The goal is an elastic constant C44 of 44.1 GPa, within 5.0 GPa, found among 11 crystals that contain gallium. The elastic constant C44 of each candidate is calculated in turn with PBEsol in Quantum ESPRESSO. From earlier calculations, we already know the volume per atom of every candidate. The table lists them.

```
candidate,structure,volume per atom (Å³)
Al5GaN6,P31m,10.628
NbGaO4,I-4m2,12.163
ScAl2GaN4,P-42m,11.604
GaInBP3,P3m1,18.751
ScAlGa2O6,R-3,10.253
AlGaRu2,Heusler,13.254
ScAl2GaN4,R-3m,9.308
LiGa3,Cu3Au type,15.802
GaIn2Sb3,I-4m2,32.455
GaCuO2,P6_3/mmc,10.918
Mg3GaP,Pm-3m,22.680
```

Among crystals that contain gallium, a larger volume per atom has mostly gone with a lower elastic constant C44 in earlier results. That guides the choice here.

1. The search opens with ScAl2GaN4 (R-3m), whose elastic constant C44 is 147.4 GPa.
2. Since the result is too high, we turn to Mg3GaP, which has a larger volume per atom (22.680 Å³). It gives 13.6 GPa.
3. The linear estimate is a volume per atom of about 19.632 Å³. GaInBP3, whose volume per atom is 18.751 Å³, comes nearest and gives 43.8 GPa.

This crystal meets the target, and we stop.